We look for the biaxial strain in the (0001) plane at which AlGa3O6 (R3) has a minimum direct gap of 4.168 eV, within 0.030 eV. The runs use r2SCAN in VASP. The geometries come from an earlier relaxation with PBE. Admissible settings: -2, -1, 0, +1 and +2 %. No intermediate values can be computed.

At -1 %, the first run yields 4.045 eV. Too low. To find the direction, a second run follows at 0 %, with the result 3.911 eV.

The linear estimate from the last two runs is about -1.9 %. The next run is at the nearest setting, -2 %, and gives 4.164 eV. The tolerance is met, so no further run is needed.